A search among crystals that contain aluminium for a given effective electron mass

We look for a crystal among 9 crystals that contain aluminium whose effective electron mass is 0.52 mₑ, to within 0.02 mₑ. Each candidate is calculated in turn with rSCAN, using VASP 6.6.1. These calculations start from structures that had previously been relaxed with r2SCAN.

The table below gives the band gap of the candidates, as obtained in earlier calculations.

```
candidate   structure  band gap (eV)
ScNb2AlO8          Cm           3.68
ScAl2InO6          R3           4.11
SrHfAl2O6         R32           4.30
Al4GaInN6          Cm           2.81
Al3Ga2Sb5        Imm2           1.10
Al5GaP4N2          Cm           0.59
YAlO3              Cm           2.80
ZnAl2O4        spinel           4.76
Al2GaSb2As       Imm2           0.80
```

For crystals that contain aluminium, previous results indicate that the effective electron mass is mostly larger where the band gap is larger. This trend is used to choose candidates.

The search begins with Al3Ga2Sb5. Its calculated effective electron mass is 0.17 mₑ.

To bring the value up, we go to a larger band gap. The candidate ScNb2AlO8, at 3.68 eV, gives 1.15 mₑ.

A straight line through the last two results places the target at a band gap of about 2.02 eV. The closest remaining candidate is YAlO3 (2.80 eV), which gives 0.79 mₑ.

The search ends here without a match. Based on the results so far and the rule that guided the search, the wanted crystal should have a band gap between 1.10 eV and 2.80 eV, but none of the untried candidates falls in that range. The closest result came from YAlO3, at 0.79 mₑ.